The question is which biaxial strain in the (0001) plane gives MgZnO2 (P3m1) a static permittivity of 7.5, with a tolerance of 0.1. PBE calculations in VASP 6.6.1 settle it. Runs are restricted to -2, -1, 0, +1 and +2 %, and the search is confined to these settings.

First, +2 %: the run gives 8.3. The search began at the limit of the available settings, and the result there was too high. With only one direction left open, the next run took +1 % and returned 8.1. By a straight line through the last two runs, the target lies at about -2.0 %. Taking the nearest setting, -2 %, the result is 7.5. This is within the tolerance. The search is complete after three runs.